This search looks for a band gap of 2.88 eV, within 0.07 eV, among 12 crystals of space group I-4. Each candidate is calculated in turn with TASK in GPAW. Before computing these properties, we relaxed each structure with HSE06. The table below lists the known mean atomic mass of each candidate.

| candidate | mean atomic mass (u) |
|---|---|
| MgCuAgSiS4 | 44.0 |
| CaMgPb2P4 | 75.3 |
| CuAgHgSiS4 | 66.0 |
| Zn2AlCuTe4 | 91.5 |
| GaInCu2S4 | 55.0 |
| CuAgHgSiTe4 | 113.8 |
| ZnCuAgSiS4 | 49.1 |
| ZnAg2SiS4 | 54.7 |
| In2CuAgS4 | 66.2 |
| AlGaCu2Se4 | 67.5 |
| CdCuAgSiTe4 | 102.8 |
| MgGa2SiAs4 | 61.4 |

Earlier results for crystals of space group I-4 show that a higher mean atomic mass mostly goes with a smaller band gap. This trend guides the choice of candidates.

We compute CuAgHgSiTe4 first and obtain 0.55 eV. The result is too low. We therefore pick a crystal with a lower mean atomic mass: ZnCuAgSiS4, at 49.1 u. It gives 2.31 eV. The result undershoots. A lower mean atomic mass should help, so we take MgCuAgSiS4 (44.0 u). It returns 2.91 eV. It matches 2.88 eV within the tolerance. The search ends after three runs.